**Target longitudinal speed of sound in crystals of space group Cm**

The question is which of 10 crystals of space group Cm reaches a longitudinal speed of sound of 3.83 km/s, with a tolerance of 0.10 km/s. Candidates are calculated individually with PET-MAD-S 1.6 in UPET. Earlier calculations provide the volume per atom of all candidates. They are collected in the table below.

| candidate | volume per atom (Å³) |
|---|---|
| Al4In2Sb4AsP | 28.47 |
| WMoSiGe3 | 14.58 |
| Al2Ga3InN6 | 11.70 |
| In6PN5 | 16.99 |
| Cd6TeSe4S | 29.21 |
| Ga3In3Sb5As | 30.81 |
| Cd5PbTeSe5 | 30.83 |
| AlGa3Bi2SbP | 27.96 |
| TaNbW2As8 | 17.71 |
| Zn4Te2SeS | 24.74 |

The candidates are crystals of space group Cm. For such crystals of space group Cm, earlier results link a larger volume per atom with a lower longitudinal speed of sound in most cases. The choice relies on this link. Cd5PbTeSe5 is calculated first and gives 2.72 km/s. To bring the value up, Zn4Te2SeS is calculated next, with a smaller volume per atom of 24.74 Å³. It yields 4.15 km/s. On a linear estimate, the target corresponds to a volume per atom of about 26.10 Å³. Among the candidates not yet tried, AlGa3Bi2SbP is closest with 27.96 Å³. Its result is 3.88 km/s. This crystal meets the target, which ends the search.